Tuning the volume per atom of AuHg2Bi (F-43m) by pressure

We search for the pressure that brings the volume per atom of AuHg2Bi (F-43m) to 22.35 Å³. The tolerance is 0.09 Å³. All runs use r2SCAN in VASP 6.6.1. The settings available for runs are 0, 1.5, 3 and 6 GPa, and no others.

A run at 0 GPa comes first. It gives 24.11 Å³.

The current value is too high. The next setting follows from physics, because pressure lowers the volume per atom. We choose 1.5 GPa. It yields 23.56 Å³.

Drawing a straight line through the last two results gives about 4.8 GPa. The nearest setting we can use is 6 GPa. There the value is 22.30 Å³.

The result lies within the tolerance. No further runs are needed.